Here is a search problem. Which of these 13 films with (0001) faces has an ionisation energy of 1.747 eV to within 0.200 eV? We answer it with GPAW 26.7.0 at the PBE level, one candidate after another. For each candidate, the mean nearest-neighbour distance is known from earlier calculations and is shown in the table.

```json
[
  {"candidate": "Rh2O3(0001)", "crystal structure": "R-3c", "film": "7.0 Å", "mean nearest-neighbour distance (Å)": 1.994},
  {"candidate": "In2S3(0001)", "crystal structure": "R-3c", "film": "6.0 Å", "mean nearest-neighbour distance (Å)": 2.472},
  {"candidate": "Sn3N4(0001)", "crystal structure": "P6_3/m", "film": "3.5 Å", "mean nearest-neighbour distance (Å)": 2.031},
  {"candidate": "Al2Rh4S9(0001)", "crystal structure": "–", "film": "8 Å, Al at the surface", "mean nearest-neighbour distance (Å)": 2.337},
  {"candidate": "Rh4Ir2S9(0001)", "crystal structure": "–", "film": "8 Å, Ir at the surface", "mean nearest-neighbour distance (Å)": 2.280},
  {"candidate": "TiC(0001)", "crystal structure": "P6_3/mmc", "film": "4.3 Å", "mean nearest-neighbour distance (Å)": 2.019},
  {"candidate": "K2O(0001)", "crystal structure": "P-3", "film": "13.6 Å", "mean nearest-neighbour distance (Å)": 2.630},
  {"candidate": "SnO2(0001)", "crystal structure": "P3_221", "film": "6.4 Å", "mean nearest-neighbour distance (Å)": 1.995},
  {"candidate": "SiO2(0001)", "crystal structure": "–", "film": "7 Å, O at the surface", "mean nearest-neighbour distance (Å)": 1.601},
  {"candidate": "Ge5S4O6(0001)", "crystal structure": "–", "film": "10 Å, S at the surface", "mean nearest-neighbour distance (Å)": 1.892},
  {"candidate": "Te(0001)", "crystal structure": "P3_221", "film": "6.0 Å", "mean nearest-neighbour distance (Å)": 3.088},
  {"candidate": "Na3P(0001)", "crystal structure": "P6_3/mmc", "film": "8.8 Å", "mean nearest-neighbour distance (Å)": 2.908},
  {"candidate": "K3P(0001)", "crystal structure": "P6_3/mmc", "film": "15.2 Å", "mean nearest-neighbour distance (Å)": 3.345}
]
```

For films with (0001) faces, earlier results show the mean nearest-neighbour distance and the ionisation energy mostly moving in opposite directions, so a larger mean nearest-neighbour distance suggests a lower ionisation energy. That guides our choice.

We start with TiC(0001), which gives 4.408 eV. Too high a result points to a larger mean nearest-neighbour distance, and K2O(0001), at 2.630 Å, is calculated next, yielding 1.669 eV. The result is close enough, so the search can stop here with this crystal.